## Searching crystals that contain magnesium for a wanted band gap

We looked for a crystal among 14 crystals that contain magnesium whose band gap is 0.423 eV, with a tolerance of 0.100 eV. Each candidate was calculated in turn with r2SCAN in VASP. For each candidate, the mean nearest-neighbour distance is known from previous calculations:

| candidate | mean nearest-neighbour distance (Å) |
|---|---|
| Mg3ZnSi2Sn2O12 (P1) | 1.830 |
| Li2MgTl (Heusler) | 2.892 |
| MgGa2SiAs4 (I-42m) | 2.415 |
| MgV2ZnO6 (Amm2) | 1.823 |
| MgZn2Se2S (P-3m1) | 2.624 |
| Mg6SiTe2C (Fm-3m) | 2.454 |
| MgPt (CsCl type) | 2.714 |
| MgCdHgS3 (P3m1) | 2.501 |
| Sr7Mg (P-6m2) | 4.123 |
| MgTaVO6 (Cm) | 1.816 |
| Y2Mg3Ag5 (Amm2) | 2.750 |
| MgZn2Se3 (P3m1) | 2.469 |
| Mg4Ni3 (C2/m) | 2.456 |
| MgZnSi2As4 (I-4) | 2.403 |

To pick candidates, we used a trend from earlier results for crystals that contain magnesium. There, a larger mean nearest-neighbour distance mostly comes with a smaller band gap.

1. First we calculated Li2MgTl: 0.000 eV.
2. This is too low, so next we tried a crystal with a smaller mean nearest-neighbour distance: MgZn2Se2S, whose mean nearest-neighbour distance is 2.624 Å. It gives 0.454 eV.

This matches 0.423 eV within the tolerance, so the search is over.